Using MACE 0.3.16 at the MACE-MPA-0 level, we search for the pressure that brings the lattice parameter c of Sc2AlInO6 (R3) to 14.10 Å within 0.01 Å. Within this study, simulations are restricted to 0, 2, 4 and 6 GPa.

At 0 GPa, the initial calculation yields 14.17 Å. Physical reasoning sets the next step: pressure usually shortens the lattice parameters. As the value is too high, the search continues at 4 GPa and obtains 14.04 Å. Following a straight line through the latest pair of runs points to roughly 2.2 GPa. The calculation at 2 GPa returns 14.10 Å. This lies within the tolerance of the target, so the search ends after three runs.